## Log: minimum direct gap of ZnCdSnO4 (Pmc2_1) as a function of pressure

Using PBE in GPAW, I vary the pressure until the minimum direct gap of ZnCdSnO4 (Pmc2_1) is 0.791 eV to within 0.020 eV. I can only run the calculations at 0, 4, 8 and 16 GPa.

At 0 GPa the result is 0.551 eV. My starting point was already at the end of the range, and the result there was too low. That leaves only one direction to go, so the next run was 4 GPa, which gave 0.778 eV. That matches 0.791 eV within tolerance. Done.